### Finding a target density among crystals of two elements

Target: a density of 4.54 g/cm³ ± 0.30 g/cm³, among 10 crystals of two elements. Each density is calculated individually with PBEsol in VASP. Known values of the mean atomic mass for the candidates:

```
candidate,structure,mean atomic mass (u)
Sn2C,I4_1/amd,83.1
BeF2,P3_121,15.7
ScAs,NiAs type,59.9
OsSe2,Pnnm,116.1
ReSb4,P-1,134.7
Si3N4,Fd-3m,20.0
PbF3,Fm-3m,66.0
Al5Mo,R32,38.5
LuNi2,cubic Laves,97.5
Cd3Sb2,Pn-3m,116.2
```

In earlier results for crystals of two elements, the density is mostly higher where the mean atomic mass is higher. The search relies on this within these crystals.

1. The search begins with Si3N4, whose density is 4.01 g/cm³.
2. Too low. The next candidate, Al5Mo, has a higher mean atomic mass of 38.5 u and gives 4.21 g/cm³.
3. A straight line through the two latest results suggests a mean atomic mass of about 69.0 u. The next run is for PbF3, at 66.0 u, and gives 4.87 g/cm³.
4. A straight line through the last two results puts the target at a mean atomic mass of about 52.2 u. Of the remaining candidates, ScAs comes nearest (59.9 u) and gives 4.85 g/cm³.

The search ends here without a match. The results so far and the search rule put the wanted crystal at a mean atomic mass between 38.5 u and 59.9 u, but none of the untried candidates falls in that range. The closest result was that of ScAs, at 4.85 g/cm³.